# Picking a crystal by minimum direct gap among crystals that contain oxygen

Which of 12 crystals that contain oxygen has a minimum direct gap of 4.726 eV, within 0.200 eV? The minimum direct gap is calculated with PBEsol+D3(BJ) in SIESTA, one candidate at a time. Before these calculations, the structures had been relaxed with another method, PBE. The following table gives the mean atomic mass, which is known in advance for all candidates:

| candidate | structure | mean atomic mass (u) |
|---|---|---|
| AlGaIn2O6 | P-6m2 | 42.2 |
| CsLiH4SO5 | Cm | 21.3 |
| MgZn2CdO4 | P3m1 | 41.4 |
| Si2GeCO8 | P3 | 22.4 |
| Zn3GeO4 | R3m | 41.6 |
| In2SiGeO7 | Cm | 40.2 |
| Al2O3 | Pna2_1 | 20.4 |
| CaLi4B2O6 | Pnnm | 14.3 |
| LaSO | Cmce | 62.3 |
| Zn3SiO5 | P4/nmm | 33.8 |
| Mg2ZnO3 | Immm | 27.0 |
| Cd3SiO5 | P4/nmm | 49.5 |

Earlier results for crystals that contain oxygen show that those with a higher mean atomic mass mostly have a smaller minimum direct gap, and this guides the choice.

The first candidate is Si2GeCO8, with a minimum direct gap of 4.057 eV.

With the value below the target, CaLi4B2O6 is chosen for its lower mean atomic mass of 14.3 u. It yields 4.657 eV.

That is within the tolerance, so this crystal is the answer, found after two runs.